# Tuning the band gap of MgGeO3 (R-3) through the pressure

Using GPAW 26.7.0 with GLLB-SC, we search for the pressure at which the band gap of MgGeO3 (R-3) comes to 6.9 eV within 0.1 eV. The crystal structures had been relaxed beforehand with PBEsol. Runs are only possible at the following settings: 0, 4, 8 and 12 GPa.

At 0 GPa, the starting point, the result is 6.7 eV.

Next came 4 GPa, which gave 6.9 eV. It was chosen because the first run, made at the outermost setting, had produced a value that was too low, leaving only the settings on one side. This meets the tolerance, and the search ends here, having taken two runs in total.